Among 11 crystals that contain phosphorus, the crystal with a band gap of 0.970 eV, within 0.100 eV, was searched for by calculating candidates individually with HSE06 in VASP. Structural relaxation had been performed separately, using PBE, before the properties were calculated.

The mean atomic mass, which is already known for every candidate, is listed below.

| candidate | mean atomic mass (u) |
|---|---|
| In2AsP (Cm) | 83.88 |
| Ga3InP4 (P3m1) | 55.99 |
| GaInAsP (I2_12_12_1) | 72.61 |
| Al2AsP (P2_1/m) | 39.96 |
| K3PS4 (I-42m) | 34.56 |
| Sc2BeP2Se (P-6m2) | 39.97 |
| BaNa2MgPNO8 (P3) | 27.18 |
| Zn2HgSn3P6 (P-4m2) | 72.78 |
| B6AsP2N3 (P31m) | 20.31 |
| CsScPBr (R3m) | 72.19 |
| Al5Sb2P3 (R3m) | 47.14 |

Earlier data for crystals that contain phosphorus suggest that the mean atomic mass and the band gap vary in opposite directions: where the mean atomic mass is higher, the band gap is mostly smaller. The choice of candidates followed this pattern. The initial candidate was Sc2BeP2Se, whose band gap came out at 1.312 eV. With the result above the target, the search moved to Al5Sb2P3, whose mean atomic mass is higher at 47.14 u, and obtained 1.065 eV. As the value lies within the tolerance, this is the crystal sought, found after two runs.